Which of the films that contain copper has the wanted maximum atomic spin moment

The search covers 14 films that contain copper. The goal is a maximum atomic spin moment of 2.449 μB, within 0.070 μB. Each candidate is calculated in turn with r2SCAN in the unnamed plane-wave code. For each candidate, the density of states near the Fermi level is already known from earlier calculations. The values follow.

| candidate | crystal structure | film | DOS within 0.2 eV of the Fermi level (states/eV per atom) |
|---|---|---|---|
| ZrTiCu(001) | – | 11 Å, Ti at the surface | 0.9 |
| Sr2FeCuSO3(100) | P4/nmm | 9.6 Å | 0.1 |
| CoCuSn4(101) | P4/mmm | 3.6 Å | 0.6 |
| Cr2CuAg3O4(10-10) | – | 10 Å, Cu at the surface | 0.2 |
| Al6Ni5Cu4Ru5(110) | – | 10 Å, Cu at the surface | 0.5 |
| Nb2Cu3O8(010) | P-1 | 9.6 Å | 0.4 |
| Sr2CoCu2S2O2(100) | I4/mmm | 5.7 Å | 0.2 |
| La2CoCuO6(11-20) | R-3 | 5.5 Å | 0.2 |
| AlCo3Cu5(100) | – | 8 Å, Co at the surface | 0.5 |
| Al2CoCu(110) | P4/mmm | 10.1 Å | 0.3 |
| Ti3Al3Cu3Ir(11-20) | – | 8 Å, Ti at the surface | 0.6 |
| Ni2Cu7(10-10) | P-31m | 3.7 Å | 0.4 |
| TiAl2Cu3(100) | – | 11 Å, Ti at the surface | 0.4 |
| Al4Co2Cu3(100) | – | 9 Å, Co at the surface | 0.4 |

For films that contain copper, earlier results link density of states near the Fermi level and maximum atomic spin moment. A higher density of states near the Fermi level usually comes with a smaller maximum atomic spin moment. The next candidate is chosen on this basis.

CoCuSn4(101) goes first and gives 1.869 μB. This is below the target. A candidate with a lower density of states near the Fermi level is needed, and AlCo3Cu5(100) (0.5 states/eV per atom) is chosen. It gives 2.138 μB. The result lies below the target. Next is Nb2Cu3O8(010), with a lower density of states near the Fermi level of 0.4 states/eV per atom. It gives 0.712 μB. Against the rule of thumb, Nb2Cu3O8(010) moved the result further from the target. The density of states near the Fermi level alone does not settle it. The search continues. Since the value is too low, we choose Cr2CuAg3O4(10-10), whose density of states near the Fermi level is lower at 0.2 states/eV per atom. Its result is 2.513 μB. Its value meets the target of 2.449 μB. This is the crystal that was looked for.